Using PBEsol in VASP 6.6.1, runs on GeSn2Te3 (P-3m1) are made at several values of biaxial strain in the (11-20) plane until the mean nearest-neighbour distance comes to 2.998 Å, within 0.004 Å. The accessible settings are limited to -2, -1, 0, +1 and +2 %, and the answer is therefore confined to these values.

A first calculation was made at +2 %. It gave 3.068 Å. It is known that stretching a crystal usually moves its atoms apart. As the present value is too high, the search moved to +1 %, which gave 3.061 Å. The last step went in the right direction but not far enough. The next run, at 0 %, gave 3.057 Å.

The target was approached but not reached. The next run was therefore made further along, at -1 %, and it gave 3.027 Å. The last two results, joined by a straight line, indicate roughly -2.0 %. At -2 %, the closest setting, the result was 2.997 Å. With 2.997 Å at -2 %, the target of 2.998 Å is met. The search is complete after five runs.